### Density of Al3Ga2P5 (I-4m2) as a function of pressure: locating a target value

The aim is to find the pressure at which the density of Al3Ga2P5 (I-4m2) reaches 3.070 g/cm³, to within 0.010 g/cm³. This is answered with PBE calculations in Quantum ESPRESSO. It should be borne in mind that the workflow permits runs at 0, 1.5, 3, 4.5 and 6 GPa alone.

Run one is made at 1.5 GPa and gives 3.038 g/cm³.
It is known that pressure raises the density. With the present value too low, the search therefore moves to 4.5 GPa, which returns 3.138 g/cm³.
The last two points, joined by a straight line, meet the target at around 2.5 GPa. Taking the nearest available setting, 3 GPa, the result is 3.090 g/cm³.
Linear interpolation between the results for 1.5 GPa and 3 GPa reaches the target of 3.070 g/cm³ at about 2.4 GPa, which is not an available setting. Neither neighbour lies within tolerance, and the nearer result is that of 3 GPa, at 3.090 g/cm³.

A summary of the runs, in the order in which they were undertaken, is given in the following table.

| pressure (GPa) | density (g/cm³) |
|---|---|
| 1.5 | 3.038 |
| 4.5 | 3.138 |
| 3 | 3.090 |